### SrS (rock salt): band gap controlled by share of Sr replaced by Ba

Question: at which share of Sr replaced by Ba does the band gap of SrS (rock salt) reach 3.16 eV, within 0.02 eV? Calculations with HSE06 in Quantum ESPRESSO answer it. All calculations use structures relaxed earlier with PBE. Only the settings 0, 25, 75 and 100 % are available for runs.

The first run, at 100 %, gives 3.09 eV. The value from the first run, taken at an end of the range, is too low. This leaves the settings on one side only, and 75 % comes next, giving 3.17 eV. This lies within the tolerance of the target, so no further run is needed. Total: two runs.